Adjusting strain along [100] under uniaxial stress to reach a given mean nearest-neighbour distance in RuP2 (Pnnm)

For RuP2 (Pnnm), the strain along [100] under uniaxial stress giving a mean nearest-neighbour distance of 2.274 Å, within 0.001 Å, is located through MACE-MPA-0+D3(BJ) calculations in MACE. The available settings are limited to 0, +1, +2 and +3 %. No other values can be run.

Starting at +1 % gives 2.268 Å. The current value is too low, and stretching a crystal usually moves its atoms apart. The search therefore moves to +3 %. The result there is 2.280 Å. The last two runs, joined by a straight line, meet the target at roughly +2.0 %. The next run is at +2 %: 2.274 Å. With this result inside the tolerance, the search ends. It took three runs.